The question is which biaxial strain in the (001) plane brings the volume per atom of SiGeO4 (Pmn2_1) to 9.120 Å³, with a tolerance of 0.010 Å³. It is answered with MACE-MPA-0 calculations in MACE 0.3.16. Only the following settings can be computed: 0, +0.8, +1.6 and +2.4 %.

The first run, at +0.8 %, gives 8.961 Å³. The next run uses +1.6 % and gives 9.038 Å³. It was chosen because the value so far is too low and stretching a crystal usually gives it more volume. From a straight line through the two latest points, the target lies at about +2.45 %. At +2.4 %, the nearest setting, the result is 9.117 Å³. This is within the tolerance, and the search ends here.